Using WC in GPAW, we calculate the electron affinity of 13 films that contain tellurium one at a time until one reaches 2.8 eV, within 0.1 eV. All calculations start from crystal structures that were first relaxed with PBEsol.

The band gap of every candidate is already known from earlier calculations and is collected below.

| candidate | crystal structure | film | band gap (eV) |
|---|---|---|---|
| Sb4Te5Se(010) | C2/m | 4.2 Å | 1.14 |
| TeO2(101) | P4_12_12 | 4.1 Å | 2.03 |
| Ge3TeSeS(11-20) | P3m1 | 9.9 Å | 0.60 |
| Hg2TeSe(110) | – | 9 Å, Te at the surface | 0.48 |
| InTe(110) | C2/m | 12.4 Å | 0.20 |
| Zn2TeS(11-20) | R3m | 8.1 Å | 1.91 |
| HgCdTe2(11-20) | R3m | 6.9 Å | 1.11 |
| MgZnTe2(11-20) | P3m1 | 4.4 Å | 3.02 |
| CdTe(10-10) | wurtzite | 11.9 Å | 1.28 |
| Mg3Te2S(11-20) | P-3m1 | 8.0 Å | 1.12 |
| Sn2Pb3Te3Se2(010) | Imm2 | 12.5 Å | 0.53 |
| Mg2ZnHg2Te5(010) | Cm | 4.5 Å | 2.09 |
| Sb4Te3Se3(010) | C2/m | 4.1 Å | 1.33 |

Earlier results give a useful pointer here: among films that contain tellurium, those with a larger band gap tend, in most cases, to have a smaller electron affinity.

We begin with TeO2(101), for which the calculation gives 3.3 eV.

Since the value is too high, we move to a crystal with a larger band gap, namely MgZnTe2(11-20) at 3.02 eV. Its result is 2.8 eV.

The search thus ends with this crystal, which matches the target of 2.8 eV within the tolerance. In total it took two runs.